The question here is which of the 8 crystals that contain zirconium comes to a formation energy of −1.7186 eV/atom, to within 0.1000 eV/atom. Calculations are done one candidate at a time, with MACE-MPA-0 in MACE.

Values of mean nearest-neighbour distance from earlier calculations are listed for every candidate below.

| candidate | mean nearest-neighbour distance (Å) |
|---|---|
| KScZr2O6 (I-42m) | 2.1861 |
| ZrTa3C4 (C2/m) | 2.2347 |
| Mg2ZrPbO6 (Fm-3m) | 2.2341 |
| ZrGe2SnO6 (Fm-3m) | 2.2018 |
| ZrRu2W (P4/mmm) | 2.7446 |
| Zr2HfTiO8 (Immm) | 2.0352 |
| ZrHfV2S8 (P1) | 2.4415 |
| ZrTaSi2 (P4/mmm) | 2.6137 |

The choice was guided by earlier results for crystals that contain zirconium: where the mean nearest-neighbour distance is larger, the formation energy is mostly higher as well. The search begins with ZrTaSi2, whose formation energy comes out at −0.4079 eV/atom. To bring the value down, a candidate with a smaller mean nearest-neighbour distance is needed. ZrHfV2S8, whose mean nearest-neighbour distance is 2.4415 Å, gives −0.9912 eV/atom. Draw a straight line through the last two results. It reaches the target near a mean nearest-neighbour distance of 2.2268 Å. The closest remaining candidate is Mg2ZrPbO6 (2.2341 Å), and it gives −1.7842 eV/atom. This crystal meets the target within the tolerance, and the search finished after three runs.